You wanted to know what pressure brings the Fermi velocity of BeTe (NiAs type) to 6.235 ×10⁵ m/s, give or take 0.070 ×10⁵ m/s. I ran WC calculations in GPAW to find out. Bear in mind that the only settings available for runs are 0, 5, 10 and 20 GPa.

At 0 GPa, the starting point, the result was 5.559 ×10⁵ m/s. The opening run took the setting at one limit of the range and fell short. Every remaining candidate therefore lay on one side, and 5 GPa came next, giving 5.916 ×10⁵ m/s. Drawing a straight line through the last two results gives about 9.5 GPa for the target. The closest setting I could use was 10 GPa, and there the result was 6.250 ×10⁵ m/s. That falls within the tolerance, so no further runs were needed.